Selecting from films that contain selenium by ionisation energy

Calculations with PBE in CP2K are used to find which of 10 films that contain selenium has an ionisation energy of 5.31 eV. Candidates are taken one by one, and a deviation of up to 0.06 eV is accepted. The crystal structures were relaxed beforehand with LDA. For each candidate, the band gap is already known from previous calculations. The table lists these values.

```
candidate           crystal structure    film  band gap (eV)
ZnCdTeSe(11-20)                   R3m  10.5 Å          1.341
GaCuSe2(110)                    I-42d   3.9 Å          1.927
Zn3Cd2Se2S3(11-20)                R3m   7.9 Å          2.083
Pb2TeSe(11-20)                   R-3m   8.8 Å          0.845
ZnSe(110)                 zinc blende   7.9 Å          2.046
Zn5Se2S3(11-20)                   R3m   7.6 Å          2.471
Sb4Te3Se3(010)                     Cm   4.1 Å          1.196
Sc2SeS2(100)                    I-4m2   3.8 Å          1.470
Pt3Se4S2(010)                      Cm   3.7 Å          0.206
Cd3Te2Se(11-20)                  P3m1   8.9 Å          1.581
```

Previous results for films that contain selenium suggest a link: a larger band gap mostly comes with a higher ionisation energy. The choice of candidates follows this.

1. The first candidate is GaCuSe2(110). Its ionisation energy comes out as 5.50 eV.
2. The value lies above the target, so the next candidate needs a smaller band gap. Cd3Te2Se(11-20), with 1.581 eV, gives 5.28 eV.

The result meets the target value 5.31 eV. This crystal is the one sought, found after two runs.